Using the unnamed code with PBEsol, candidates from 11 crystals of four elements are calculated one by one until the minimum direct gap matches 3.13 eV within 0.06 eV. Before starting, look at the formation energy of the candidates, which earlier calculations provide:

\begin{tabular}{lrr}
\hline
candidate & structure & formation energy (eV/atom) \\
\hline
Ba2NaReO6 & Fm-3m & -2.393 \\
Li12Au4SO11 & Amm2 & -1.355 \\
SrZr2PbO6 & P4/mmm & -2.903 \\
Mg4SiSnO8 & F-43m & -2.539 \\
ScAl2InO6 & Cm & -2.746 \\
Ba2BiSbO6 & R-3 & -2.114 \\
MgCd5Te4Se2 & P3m1 & -0.502 \\
MgBe3SeS3 & R3m & -0.999 \\
CaTi2PbO6 & Pmm2 & -2.797 \\
La2ScAlO6 & P2\_1/c & -3.490 \\
Mg3Zn3Se2S4 & P3m1 & -1.061 \\
\hline
\end{tabular}

In earlier results for crystals of four elements, crystals with a higher formation energy mostly show a smaller minimum direct gap. That is the rule used here to select candidates. As a first candidate, Li12Au4SO11 gives 1.66 eV. The result is too low, so the search moves to a lower formation energy. For ScAl2InO6, with -2.746 eV/atom, the value is 3.24 eV. Next, a linear estimate from the last two results gives a formation energy of about -2.649 eV/atom, so Mg4SiSnO8 (-2.539 eV/atom) is calculated. It gives 3.16 eV. Since the result lies within the tolerance, the search is over and this crystal is the one sought.